## Search among crystals of four elements for a crystal with the wanted volume per atom

The question is which of 12 crystals of four elements has a volume per atom of 14.42 Å³, to within 0.50 Å³. The volume per atom is calculated for one candidate at a time with PBEsol in VASP.

Known values of mean atomic mass for all candidates:

```
candidate   structure  mean atomic mass (u)
TiGe4SnO8        P2/m                  41.8
Ga2InAs2N        P3m1                  69.7
InNiAuPd         P3m1                 119.2
InAuSeO          P4mm                 101.7
Be2GeSnP4         I-4                  41.7
Sc3GaIn4N8       P3m1                  48.5
Zn4SnSe2S3        R3m                  63.4
TaV2MoC4         C2/m                  53.4
Mg2CuAuF6       Fm-3m                  42.3
Sc2GaInO6       P-3m1                  37.0
AlB5P2N4           Cm                  16.6
Mg5PbSe3S3         Cm                  55.2
```

Previous results suggest that, for crystals of four elements, the volume per atom is mostly larger where the mean atomic mass is higher. Candidates are picked with this in mind. The first candidate is InNiAuPd, and its volume per atom comes out as 15.85 Å³. That is too high, so a crystal with a lower mean atomic mass is next: InAuSeO, whose mean atomic mass is 101.7 u. It gives 18.04 Å³. InAuSeO does not follow the rule of thumb: its result is further from the target. Mean atomic mass alone is not enough to guide the choice, and we go on. Since that is too high, Ga2InAs2N is run next for its lower mean atomic mass (69.7 u). It gives 20.36 Å³. With Ga2InAs2N the value moved away from the target rather than towards it, which shows that mean atomic mass is not the whole story. The search continues. Since that is too high, Sc2GaInO6 is run next for its lower mean atomic mass (37.0 u). It gives 12.18 Å³. Linear estimate from the last two results: a mean atomic mass of about 46.0 u. The closest remaining candidate is Sc3GaIn4N8, at 48.5 u, which gives 14.47 Å³. That matches the target of 14.42 Å³. Search closed after five runs.